## Search for a target mean nearest-neighbour distance among crystals of space group P-6m2

The search looks among 14 crystals of space group P-6m2 for one with a mean nearest-neighbour distance of 2.6837 Å, within 0.0500 Å. Candidates are calculated one by one with PBE in Quantum ESPRESSO 7.5.

For each candidate, the mean atomic mass is known in advance:

```
candidate,mean atomic mass (u)
CaAlSi,31.7
Tl3I2Br,157.8
ZnCd5O6,60.3
Hg2AsF,123.8
CsBa2AsCl2,92.2
ScAlGa2O6,30.7
Ti2PBr,51.7
VW4N5,85.6
Sr2Cd5Pt5,142.7
Ti4AlCdC2,44.4
Sc2AlBi3,124.0
Al6CuIr,52.2
Co4GePb,85.9
Nb3MoN4,53.8
```

The choice among crystals of space group P-6m2 is guided by earlier results. Within crystals of space group P-6m2, a higher mean atomic mass mostly comes with a larger mean nearest-neighbour distance. A first calculation for Al6CuIr yields 2.5067 Å. Too low, so the search moves to a higher mean atomic mass. ZnCd5O6, with 60.3 u, gives 2.2178 Å. The result for ZnCd5O6 moved away from the target, against the rule of thumb. So the mean atomic mass is not all that counts, and the search goes on. With the value too low, the next candidate is Co4GePb, with a higher mean atomic mass (85.9 u). It yields 2.4238 Å. The last two results, joined by a straight line, point to a mean atomic mass of about 118.2 u. Hg2AsF, at 123.8 u, is the closest left and gives 2.6504 Å. This is the crystal that was looked for, and the search ends.